### Tuning the strain normal to the plane of BaTiO3 (R3m) by biaxial strain in the (0001) plane

The aim was to find the biaxial strain in the (0001) plane at which the strain normal to the plane of BaTiO3 (R3m) came to -0.34 %, within 0.09 %. The runs used MACE-MPA-0 in MACE. Only a fixed set of settings was available for the simulations: -3, -1.5, +1.5 and +3 %.

The initial run was made at +3 % and gave -0.66 %. With the current value too low, the search drew on a basic fact: a crystal that is stretched in a plane usually gets thinner across it. Following it, the next run was made at +1.5 % and gave -0.38 %. This result fell within the tolerance, so no further runs were needed. In all, the search took two runs.